To find which of 13 films with (001) faces that contain oxygen reaches an ionisation energy of 4.4 eV within 0.1 eV, the candidates are calculated one by one with r2SCAN in VASP. Values of the mean nearest-neighbour distance, known from earlier calculations, are collected below for all candidates.

| candidate | crystal structure | film | mean nearest-neighbour distance (Å) |
|---|---|---|---|
| Ta2ZnO6(001) | P4_2/mnm | 13.7 Å | 1.92 |
| Hf2N2O(001) | C2/c | 9.6 Å | 2.03 |
| ZrTiO4(001) | P2_1 | 10.3 Å | 1.97 |
| SrWO4(001) | I4_1/a | 11.8 Å | 1.92 |
| SiO2(001) | rutile | 12.1 Å | 1.72 |
| YAsO4(001) | I4_1/a | 8.4 Å | 1.80 |
| HfSnO4(001) | P2_1/c | 5.3 Å | 1.97 |
| LaNbO4(001) | I4_1/a | 8.8 Å | 1.95 |
| MgTi2O5(001) | Cmcm | 15.0 Å | 1.86 |
| NbAlO4(001) | C2/m | 6.2 Å | 1.86 |
| NaSbO2(001) | C2/c | 10.9 Å | 2.05 |
| MgZnO2(001) | I4_1/amd | 6.4 Å | 2.10 |
| SnO2(001) | Fd-3m | 8.9 Å | 2.07 |

Among films with (001) faces that contain oxygen, a larger mean nearest-neighbour distance has mostly gone with a lower ionisation energy in earlier results, and the choice of candidates follows this.

A first calculation for YAsO4(001) yields 7.7 eV. Too high a result points to a larger mean nearest-neighbour distance, and Hf2N2O(001), at 2.03 Å, is calculated next, yielding 2.7 eV. The last two results, joined by a straight line, point to a mean nearest-neighbour distance of about 1.95 Å. With 1.95 Å, LaNbO4(001) comes closest of the remaining candidates. Its result is 7.1 eV. The result is too high, so the next candidate should have a larger mean nearest-neighbour distance: ZrTiO4(001), at 1.97 Å, which gives 4.4 eV. With this result inside the tolerance, the search among crystals ends after four runs.